Screening point defects in crystals that contain oxygen for a target change in volume per atom

Search among 13 point defects in crystals that contain oxygen for a change in volume per atom of 16.6 % (tolerance 0.3 %). Each candidate run separately, MACE-MPA-0+D3(BJ) in MACE 0.3.16. Candidates with their distance to the site's neighbours, as calculated before:

| candidate | crystal structure | defect | mean distance to neighbours (Å) |
|---|---|---|---|
| Nb2O5 | C2/c | 5% V | 1.94 |
| AlGa3O6 | R3 | 16.7% Ge | 1.96 |
| ZnAl2O4 | spinel | Sn-doped, cell of 28 atoms | 2.08 |
| MgMoO4 | P2/c | In-doped, cell of 24 atoms | 2.16 |
| Li16Nb2N8O | R-3 | Pb-doped, cell of 27 atoms | 2.78 |
| MgO | I4/mmm | P-doped, +0.8% biaxial strain in the (001) plane, cell of 54 atoms | 2.26 |
| Bi2SiO5 | Cmc2_1 | Sb-doped, cell of 32 atoms | 2.35 |
| HgO | Pnma | Cu-doped, cell of 32 atoms | 1.90 |
| ZnCdO2 | P3m1 | Cu-doped, cell of 32 atoms | 2.04 |
| Ca2Ga2O5 | Ima2 | P-doped, cell of 36 atoms | 2.27 |
| SrTiO3 | I4/mcm | Te-doped, cell of 40 atoms | 2.08 |
| Ta2O5 | Cmmm | 8.33% Pd | 1.99 |
| ZnCu2O4 | I4_1/amd | Ga-doped, cell of 28 atoms | 1.89 |

Earlier results for point defects in crystals that contain oxygen show that a larger distance to the site's neighbours mostly goes with a larger change in volume per atom. This guides the choice of candidates here.

1. The first candidate, Sb-doped Bi2SiO5, gives -0.5 %.
2. To bring the result up, Pb-doped Li16Nb2N8O is calculated next, with a larger distance to the site's neighbours of 2.78 Å. It gives 16.8 %.

This is the crystal sought. Search closed.